At which biaxial strain in the (0001) plane does the density of MoTe2 (P6_3/mmc) reach 7.58 g/cm³, within 0.01 g/cm³? We answer this with calculations using rev-vdW-DF2 in VASP. For this question, the set of allowed settings is fixed: -0.75, 0, +0.75 and +1.5 %.

At 0 %, the first run gives 7.67 g/cm³. At this point the result is too high. It is known that stretching a crystal usually lowers its density. Applying this, the next setting is +1.5 %, and the run gives 7.50 g/cm³. The linear estimate from the last two runs is about +0.79 %. At +0.75 %, the nearest available setting, the result is 7.58 g/cm³. This lies within the tolerance around the target, and the search is complete after three runs.